Search for the biaxial strain in the (0001) plane that brings the maximum zone-centre phonon frequency without LO shift of GaS (P6_3/mmc) to 340 cm⁻¹, within 2 cm⁻¹, using LDA calculations in CP2K. Only 0, +1.5, +3 and +4.5 % can be run, and nothing else is available.

Starting at 0 % gives 369 cm⁻¹.

An end setting was used first and its value is too high. Only one side is left to search, and +3 % comes next, with 349 cm⁻¹.

The last two runs, joined by a straight line, meet the target at roughly +4.3 %. Using +4.5 %, the nearest available, gives 339 cm⁻¹.

Inside the tolerance, so search finished. Total: three runs.